CdCN2 (R-3m): finding the share of Cd replaced by Ga that gives a chosen lattice parameter a

The aim here is to find the share of Cd replaced by Ga that gives CdCN2 (R-3m) a lattice parameter a of 3.4841 Å, within 0.0030 Å. I ran the calculations with r2SCAN in the unnamed plane-wave code. The available settings are 0, 6.25, 12.5 and 25 %. No runs are possible between or beyond these values.

The search began at 0 %, with a result of 3.5474 Å. My first run used a setting at one end of the available range, and its value was already too high. That left only the settings on one side, so I ran 6.25 % next, which gave 3.5288 Å. A linear estimate from the last two runs points to about 21.3 %. I used 25 %, the closest available setting, and it gave 3.4856 Å. Since this lies within the tolerance, no further runs were needed. The search took three runs in total.